The task is to find the pressure at which Al12NiAgRh2 (I4/mmm) has a volume per atom of 14.780 Å³. A deviation of 0.050 Å³ is allowed. Each run is a calculation with MACE-MPA-0, done in MACE. Only the following settings can be computed: 0, 2, 4, 6 and 8 GPa.

The first run is at 2 GPa. It gives 15.116 Å³. The value so far is too high. We know that pressure lowers the volume per atom. So the next setting is 4 GPa, on the side this points to. It gives 14.864 Å³. The last step went the right way, but not far enough. So the next run is at 6 GPa, further on. It gives 14.634 Å³. No setting meets the tolerance. The target 14.780 Å³ falls between the results for 4 GPa and 6 GPa, which are neighbouring settings. The closer of the two is 4 GPa. It gives 14.864 Å³. A linear estimate puts the target at about 4.7 GPa.